**Finding the pressure at which Fe2Ni (I4/mmm) reaches a target volume per atom**

At what pressure is the volume per atom of Fe2Ni (I4/mmm) 11.43 Å³, to within 0.01 Å³? We find out with PBE calculations in GPAW. Runs are possible only at 0, 1.5, 3 and 4.5 GPa.

The first try uses 0 GPa and yields 11.54 Å³.

With the value too high, the search turns to 3 GPa, because pressure lowers the volume per atom. The run gives 11.34 Å³.

A straight line through the last two results puts the target at roughly 1.6 GPa. At 1.5 GPa, the nearest setting available, the value is 11.43 Å³.

The value falls within the tolerance. No further run is needed.